The aim was to find which of 12 elemental crystals had a minimum optical phonon frequency of 30.3 cm⁻¹, within 6.0 cm⁻¹. The minimum optical phonon frequency was calculated for one candidate at a time with PET-OMAD-S in UPET 0.3.1.

Earlier calculations had already given the mean nearest-neighbour distance for every candidate, as shown in the following table.

```
candidate  structure  mean nearest-neighbour distance (Å)
Sn          I4_1/amd                                 3.02
Fe               hcp                                 2.38
Ti               hcp                                 2.84
Bi          I4_1/amd                                 3.22
Cs               hcp                                 5.46
Os               hcp                                 2.67
K                hcp                                 4.65
Cu              R-3m                                 2.52
Cu               hcp                                 2.52
Ir              R-3m                                 2.70
Pd          P6_3/mmc                                 2.73
Ir               hcp                                 2.71
```

In earlier results for elemental crystals, those with a larger mean nearest-neighbour distance mostly had a lower minimum optical phonon frequency, and this trend guided the search.

1. The search started from Pd, which gave 51.8 cm⁻¹.
2. This was too high, so a crystal with a larger mean nearest-neighbour distance came next: Sn, with a mean nearest-neighbour distance of 3.02 Å. It gave 40.9 cm⁻¹.
3. A straight line through the last two results put the target at a mean nearest-neighbour distance of about 3.30 Å. Of the crystals left, Bi came nearest (3.22 Å), and it gave 29.4 cm⁻¹.

The value was within the tolerance, so this crystal was taken as the result of the search.